For Cu5AuSn4Bi2 (Cm), the biaxial strain in the (001) plane is to be found at which the volume per atom comes to 19.83 Å³ ± 0.03 Å³. Each setting is calculated with PBEsol in SIESTA. The possible settings for a run are limited to -2.25, -1.5, -0.75 and 0 %, so the answer has to be found among these values.

The first run, at 0 %, gives 20.20 Å³. Because stretching a crystal usually gives it more volume, a result that is too high tells us which side to search next. The protocol takes -0.75 % and obtains 20.02 Å³.

A linear estimate from the last two points puts the target near -1.54 %, so the run is made at -1.5 %, the closest setting available, and gives 19.85 Å³. The result lies close enough to the target of 19.83 Å³, and the search stops after three runs.